We calculate the lattice parameter a of Li2O (antifluorite) with PBE in CP2K at several values of the share of Li replaced by Na, and stop when it reaches 4.66 Å within 0.05 Å. We restrict the search to 0, 12.5, 62.5, 87.5 and 100 %, since the setup allows runs at these settings only.

Our first run uses 62.5 % and returns 5.34 Å. We are above the target, but one result cannot show the direction. A second run at 12.5 % gives 4.82 Å.

We keep the direction and extend the step to 0 %. The result is 4.66 Å. This is within the tolerance, so the search ends.